Target: a band gap of 5.896 eV, within 0.200 eV, among 11 crystals of space group I4_1/amd. Each candidate is calculated in turn with AM05 in SIESTA 5.4.2.

For each candidate, the volume per atom is already known from earlier calculations:

| candidate | volume per atom (Å³) |
|---|---|
| HfNbC2 | 11.576 |
| ZrHfC2 | 12.479 |
| SiO2 | 8.712 |
| TaBO4 | 8.846 |
| LuPO4 | 11.456 |
| Ti2N | 12.372 |
| TaGaO4 | 11.092 |
| NaBiTe2 | 32.371 |
| LiInO2 | 11.227 |
| ScPO4 | 10.484 |
| HfO2 | 13.900 |

As earlier results for crystals of space group I4_1/amd show, a larger volume per atom usually means a smaller band gap. Candidates are chosen with this in mind. Run 1: TaBO4, with 3.473 eV. With the result too low, the search moves to SiO2, whose volume per atom is 8.712 Å³, a smaller value. It yields 5.858 eV. Since this crystal fits, the search stops after two runs.